**Finding the biaxial strain in its plane that gives ZnBi2Te4 (single layer) a desired ionisation energy**

Using VASP 6.6.1 with PBE, we looked for the biaxial strain in its plane at which ZnBi2Te4 (single layer) attains an ionisation energy of 5.15 eV, accepting results within 0.02 eV. Runs are available at 0, +1.2, +2.4 and +3.6 % and at no other settings.

A first run at +2.4 % returns 5.26 eV. Since the result is too high and one run alone does not show the direction, a second run followed at 0 %. It yields 5.09 eV. Following a straight line through the two most recent runs, we expect the target around +0.8 %. At +1.2 %, the nearest available setting, we obtain 5.18 eV. The target of 5.15 eV is bracketed by the results for 0 % and +1.2 %, adjacent settings, but both miss the tolerance. The best available choice is +1.2 %, giving 5.18 eV. Drawing a straight line between the two results, the target would be reached at about +0.8 %.

The following table brings together each of these runs in the order they were made.

```
strain (%)  ionisation energy (eV)
2.4                           5.26
0                             5.09
1.2                           5.18
```